# Selecting a crystal with a target minimum direct gap from crystals of space group R3

From 9 crystals of space group R3, a crystal with a minimum direct gap of 3.119 eV, within 0.060 eV, was sought. Each candidate was calculated individually with LDA in GPAW 26.7.0. Before the properties were calculated, each structure had been relaxed at the r2SCAN level. The mean atomic mass was already known for every candidate and is listed below.

```
candidate	mean atomic mass (u)
Li2ZrTeO6	33
CsHgAs3O6	59
CsZnAs3O6	47
LuScAlInO6	46
ScInBi2O6	67
Ga7As6P	69
AlGa5N6	38
MgHfZnSnO6	48
CsCdAs3O6	51
```

The choice was guided by earlier results for crystals of space group R3, in which a higher mean atomic mass mostly went with a smaller minimum direct gap. Starting with CsCdAs3O6, we obtained 2.578 eV. Since the value fell short of the target, the next candidate had a lower mean atomic mass. This was LuScAlInO6 (46 u), which gave 3.574 eV. A straight line through the last two results placed the target at a mean atomic mass of about 48 u. Of the remaining candidates, MgHfZnSnO6 came closest (48 u) and gave 3.143 eV. The crystal MgHfZnSnO6 met the target with 3.143 eV, after three runs.